**Matching a wanted elastic constant C12 within a set of crystals of space group P-3m1 that contain tellurium**

Which of 8 crystals of space group P-3m1 that contain tellurium has an elastic constant C12 of 98.40 GPa, within 4.00 GPa? The elastic constant C12 is calculated for one candidate at a time with SevenNet-0 in SevenNet. Values of the volume per atom, known from earlier calculations, are listed for all candidates below.

| candidate | volume per atom (Å³) |
|---|---|
| PdPtTe2 | 22.365 |
| Sn3TeSe2 | 29.358 |
| FeNiTe2 | 18.182 |
| Ba2TiNbTe6 | 32.233 |
| Mn3CdTe4 | 24.758 |
| Hf2TeN2 | 16.375 |
| Nb4BTe2C | 16.782 |
| Pd3PtTe4 | 22.388 |

For crystals of space group P-3m1 that contain tellurium, previous results indicate that the elastic constant C12 is mostly lower where the volume per atom is larger. The choice of candidates is guided accordingly.

For the first candidate, Hf2TeN2, the elastic constant C12 comes out as 132.41 GPa. Since the value exceeds the target, the next candidate has a larger volume per atom. This is PdPtTe2 (22.365 Å³), which yields 100.47 GPa. This crystal therefore meets the requirement, and the search concludes after two runs.